The task is to find the pressure at which MgB2 (P6/mmm) has a lattice parameter c of 3.42 Å, within 0.01 Å. I use PW91 in VASP for the calculations. For this exercise, runs are possible at 0, 3, 6 and 9 GPa only.

The first calculation is at 0 GPa. It gives 3.52 Å. With the value too high, I look at what we know: pressure usually shortens the lattice parameters. This points me to 6 GPa, and that run gives 3.45 Å. By a straight line through the two most recent points, the target lies at about 8.6 GPa. At 9 GPa, the closest setting I can use, I get 3.42 Å. That is close enough to 3.42 Å, and the search ends.

For reference, I collect every run from the steps above in the following table, in the order in which they were made.

| pressure (GPa) | c (Å) |
|---|---|
| 0 | 3.52 |
| 6 | 3.45 |
| 9 | 3.42 |